I wanted one of 10 crystals of three elements with an elastic constant C12 of 237.1 GPa, within 8.0 GPa. The candidates were calculated one by one with r2SCAN in the unnamed plane-wave code.

Here is the volume per atom for each candidate, taken from earlier calculations:

| candidate | structure | volume per atom (Å³) |
|---|---|---|
| GaBP2 | P-4m2 | 15.665 |
| YScN2 | P4/mmm | 13.131 |
| HfV3N4 | P4/mmm | 9.558 |
| Ta3Ru2W | P4/mmm | 16.095 |
| MnFeNi6 | Fm-3m | 11.002 |
| Sc5GaN6 | P-3m1 | 11.038 |
| AlInP2 | P-4m2 | 22.964 |
| Al2CdTe4 | P-42m | 32.910 |
| AlInAs2 | I-42d | 25.441 |
| ZrTiC2 | P4/mmm | 11.717 |

For crystals of three elements, earlier results suggest that those with a larger volume per atom mostly have a lower elastic constant C12. That helps narrow down which candidate to try.

1. I started with ZrTiC2, which gives 129.3 GPa.
2. Too low means going to a smaller volume per atom. For HfV3N4 (volume per atom 9.558 Å³) the result is 238.4 GPa.

It's within the tolerance, so this is the one. Total: two runs.